Our goal is a crystal with an ionisation energy of 7.03 eV, within 0.07 eV, chosen from 14 sheets that contain chlorine. The calculations use PBEsol in VASP 6.6.1, and we run them for one candidate at a time.

The table below lists the band gap of each candidate, known from earlier calculations.

```
candidate,band gap (eV)
CaHgCl4,2.648
Zn3Si2PbCl18,1.463
AgCl,1.874
MnCdCl4,1.873
MgNiBr3Cl,0.806
HgCl2,2.520
TiCdCl6,2.029
ZrSnN2Cl2,1.340
CaZnCl4,4.209
CaGeBr5Cl,1.813
CaCdCl4,4.128
LaCl3,4.806
Mg2Br3Cl,3.467
ZnPbCl6,1.776
```

Earlier calculations on sheets that contain chlorine show a trend that guides our choice: crystals of this kind with a larger band gap mostly have a higher ionisation energy.

First we take Zn3Si2PbCl18, for which the ionisation energy is 7.55 eV. Since the value exceeds the target, the next candidate should have a smaller band gap. The calculation for MgNiBr3Cl, whose band gap is 0.806 eV, gives 6.16 eV. The last two results define a straight line, and that line meets the target at a band gap of about 1.217 eV. Of the remaining candidates, ZrSnN2Cl2, with 1.340 eV, is the best match. It gives 7.01 eV. This matches the target of 7.03 eV, so this crystal is the one we were looking for. The search took three runs.